Calculations with r2SCAN, done in GPAW, are used to find the pressure at which the volume per atom of ZnPbTe2 (R-3m) comes to 28.62 Å³, within a tolerance of 0.10 Å³. For reference, the available settings are 0, 1, 2, 3 and 4 GPa, and no others.

At 4 GPa, the first calculation yields 26.74 Å³. The current value is too low. From physics, pressure lowers the volume per atom, so the search steps to 3 GPa. This gives 27.15 Å³. A straight line through the last two runs reaches the target at about -0.6 GPa. The nearest available setting is 0 GPa, which gives 28.64 Å³. That is close enough to the target of 28.62 Å³, and the search stops here.

Each run mentioned above is listed here, from first to last.

```
pressure (GPa)  volume per atom (Å³)
4                              26.74
3                              27.15
0                              28.64
```